At which strain along [010] under uniaxial stress does the volume per atom of Cu2HgSiO4 (Pmn2_1) reach 12.62 Å³, within 0.01 Å³? Calculations with MACE-MPA-0 in MACE answer this question. For this search, the permitted settings are -2.25, -1.5, -0.75 and 0 % and no others.

The first run, at 0 %, gives 12.69 Å³.

It is known that stretching a crystal usually gives it more volume. As the current value is too high, the next setting is -0.75 %, and it gives 12.64 Å³.

Moving further in the same direction, to -1.5 %, yields 12.58 Å³.

Here no available setting meets the tolerance. The target of 12.62 Å³ falls between the results for the adjacent settings -1.5 % and -0.75 %. The closest result is 12.64 Å³, from -0.75 %. On a straight line between the two, the target would lie at about -1.00 %.